Which of the crystals of space group P-4m2 has the wanted mean nearest-neighbour distance

This section describes a search among 8 crystals of space group P-4m2 for a mean nearest-neighbour distance of 2.096 Å, allowing 0.030 Å. Candidates are calculated one at a time with rev-vdW-DF2 in VASP 6.6.1.

As a guide, the following table lists the known mean atomic mass of each candidate.

```
candidate  mean atomic mass (u)
FeCoSe2                   68.18
Pb2SeO                   127.34
Pb2TeO                   139.50
MnFeSe2                   67.18
Pb2SO                    115.61
FeCoTe2                   92.49
Zr3HfO8                   48.35
MgAu2F12                  43.08
```

We know from earlier results that, within crystals of space group P-4m2, a higher mean atomic mass usually comes with a larger mean nearest-neighbour distance, and we let this guide the choice.

1. The search opens with Pb2SeO, which gives 2.753 Å.
2. Since the value is too high, we choose Zr3HfO8, which has a lower mean atomic mass of 48.35 u. The calculation yields 2.078 Å.

This is close enough to the target of 2.096 Å, so this is the crystal we set out to find.